One candidate at a time, the density of 13 crystals that contain phosphorus is calculated with PET-MAD-S 1.6+D3(BJ) in UPET 0.3.1 until one comes to 4.406 g/cm³ within 0.100 g/cm³.

The mean atomic mass of each candidate is already known and is listed below.

```
candidate	mean atomic mass (u)
AlIn5P6 (Pm)	65.58
ZrP2H2O6 (P-3m1)	22.83
AlGaSbP (R3m)	62.36
AlBPN (R3m)	20.69
K3PS4 (I-42m)	34.56
K5AuBiP (P6_3mc)	79.05
In3As2P (P3m1)	87.55
Al4AsP3 (Amm2)	34.47
AsPBr4N2 (Cm)	56.69
Ta3NbP4 (C2)	94.96
Al3Ga3Sb3AsP2 (P31m)	66.02
AlB3P2N2 (P2_1/m)	18.67
Cd2SbPS6 (Cm)	56.99
```

For crystals that contain phosphorus, earlier data link a higher mean atomic mass to a higher density in most cases, and this steers the selection. Candidate one is AlB3P2N2: 2.362 g/cm³. Too low, so the search moves to a higher mean atomic mass and takes Al4AsP3, with 34.47 u. The result is 2.752 g/cm³. The result falls short, so a higher mean atomic mass is tried: Cd2SbPS6, at 56.99 u, gives 4.094 g/cm³. The straight line through the two latest results meets the target at a mean atomic mass near 62.23 u. The next candidate, AlGaSbP (62.36 u), returns 4.295 g/cm³. A linear estimate from the last two results places the target near a mean atomic mass of 65.33 u. The closest remaining candidate is AlIn5P6, at 65.58 u, which gives 4.459 g/cm³. This crystal is the one sought, and the search ends.